The thickness of a hydrogen-capped film with (110) faces required for a given ionisation energy of SiC (zinc blende)

For SiC (zinc blende), the thickness of a hydrogen-capped film with (110) faces is sought at which the ionisation energy equals 5.727 eV, within 0.006 eV. Calculations with HSE06, carried out in VASP, provide the answer. These calculations start from structures that had been relaxed with PBE. Only the settings 6.2, 9.3, 12.4 and 15.5 Å are accessible to calculation.

The initial run is made at 12.4 Å. It gives 5.697 eV. The value falls short of the target. One run alone does not indicate the direction of change, so a further run follows at 6.2 Å, giving 5.806 eV. The target lies between the results at 6.2 Å and 12.4 Å, so the next run is at 9.3 Å, between the two. It gives 5.724 eV. This value lies within the tolerance, so no further runs are needed.

All runs discussed in this entry are summarised in the table below, in chronological order.

| thickness (Å) | ionisation energy (eV) |
|---|---|
| 12.4 | 5.697 |
| 6.2 | 5.806 |
| 9.3 | 5.724 |